**Finding the strain along [100] under uniaxial stress at which BaSrZr2O6 (Pmm2) reaches a set minimum direct gap**

Goal: a minimum direct gap of 3.526 eV for BaSrZr2O6 (Pmm2), within 0.005 eV, by adjusting the strain along [100] under uniaxial stress. All runs use PBEsol in SIESTA 5.4.2. The available settings are -3, -2, -1 and 0 %. I cannot run the calculation at any other value.

Starting at 0 %, I get 3.420 eV. Run one was made at the extreme setting and fell short of the target. With the remaining settings all on one side, -2 % came next. Its result was 3.510 eV. The change helped but not enough. Going on to -3 %, I get 3.523 eV. This result is close enough to the target of 3.526 eV, and I end the search after three runs.